For ZrO2 (I4_1/amd), the task is to tune the biaxial strain in the (001) plane until the minimum direct gap is 3.953 eV, within 0.010 eV. Each setting is calculated with LDA (VWN)+SOC in FLEUR. We did not relax the structures with the same method. They had been relaxed with PBEsol before these calculations. The calculations can be done at -1, 0, +1 and +2 % and at no other settings.

A first run at 0 % yields 4.044 eV.

The value is above the target. With only one point we cannot yet see the direction, so the next run was at +1 %, giving 3.947 eV.

This result is inside the tolerance, so the search is complete.